## Finding the share of S replaced by As at which Cu2WS4 (sheet) has a given gap between filled and empty levels

Find the share of S replaced by As for which the gap between filled and empty levels of Cu2WS4 (sheet) equals 1.7 eV, within 0.1 eV. The calculations use r2SCAN and run in VASP. The allowed settings are 0, 6.25, 12.5 and 25 %. We cannot run a calculation at any other setting.

Start with 25 %. The calculation returns 0.0 eV. The first run used a setting at one end of the range, and its value is too low. Only settings on one side remain. The next run uses 12.5 %. It gives 0.3 eV.

This is closer, but the target is not yet reached. We go further, to 6.25 %. There we get 0.4 eV. The direction was right. The step was too small. A run at 0 % gives 1.8 eV. This meets the target of 1.7 eV within the tolerance. The search took four runs.